Calculations with PET-OMAD-S in UPET 0.3.1 determine the strain along [010] under uniaxial stress at which the volume per atom of TiWO5 (Pmm2) comes to 12.97 Å³, within 0.01 Å³. The available settings are limited to -1.6, -0.8, 0, +0.8 and +1.6 %.

The run at 0 % comes first and gives 13.02 Å³. It is known that stretching a crystal usually gives it more volume. The value so far being too high, -1.6 % was chosen next and gave 12.91 Å³. A straight line through the last two runs reaches the target at about -0.73 %. The nearest available setting, -0.8 %, gives 12.96 Å³. The value is close enough to the target, so no further run is needed. The search took three runs.